Using VASP at the G0W0@PBEsol level, we searched for the strain along [0001] under uniaxial stress giving ScAl2InN4 (P3m1) a minimum direct gap of 3.00 eV, within 0.01 eV. The geometries used here come from an earlier relaxation with PBEsol. Only -3, -2, -1 and 0 % can be used as settings for the runs.

A first calculation at -2 % yields 2.93 eV. The value lies below the target, so a second point at 0 % was calculated to fix the direction. It gives 2.79 eV.

From the last two runs, a linear estimate gives roughly -3.0 %. The run at -3 %, the closest available, yields 2.99 eV. That meets the tolerance, and the search finishes after three runs.

The full sequence of runs is set out below in the order in which they were made.

| strain (%) | minimum direct gap (eV) |
|---|---|
| -2 | 2.93 |
| 0 | 2.79 |
| -3 | 2.99 |